Among 15 crystals of three elements, a crystal with a mean nearest-neighbour distance of 2.726 Å, within 0.030 Å, was sought. Candidates were calculated one after another using vdW-DF-C09 in SIESTA. The candidates and their known mean atomic mass were as follows.

| candidate | structure | mean atomic mass (u) |
|---|---|---|
| NbWC | P3m1 | 96.3 |
| Re3MoO12 | P4/mmm | 52.9 |
| ZrSnSe4 | P-3m1 | 87.6 |
| Ni3Sn3Sb | Cm | 93.4 |
| LaYO3 | P3m1 | 55.2 |
| GeSnO4 | Cmmm | 42.6 |
| Al2TeSe | R3m | 65.1 |
| CdSiN2 | R3m | 42.1 |
| SnPbBr6 | P312 | 100.7 |
| Mg4CdS5 | I-4m2 | 37.0 |
| CaCu2O2 | I4_1/amd | 39.8 |
| Al2MoO6 | P-31m | 27.3 |
| GaBAs2 | R3m | 57.6 |
| B2SbN | P-6m2 | 39.3 |
| LuAsS4 | I4_1/amd | 63.0 |

Among crystals of three elements, a higher mean atomic mass had mostly gone with a larger mean nearest-neighbour distance in earlier results, and the choice was guided by this. The first candidate was CdSiN2, with a mean nearest-neighbour distance of 1.844 Å. To bring the value up toward the target, SnPbBr6 was taken next for its higher mean atomic mass of 100.7 u. The result was 2.713 Å. The tolerance was met with this crystal, and the search ended.